Using UPET 0.3.1 with PET-OMat-S, runs for Ga6Sb3As2P (Pm) at different values of share of Ga replaced by Al are made until the formation energy comes within 0.004 eV/atom of -0.273 eV/atom. We can run at 0, 16.7, 66.7, 83.3 and 100 %, with nothing in between.

A first run is made at 0 % and gives -0.219 eV/atom. With the starting run at the edge of the range and its value too high, all remaining candidates lie on one side. Result for 66.7 %: -0.270 eV/atom. That is within tolerance, so the search stops here.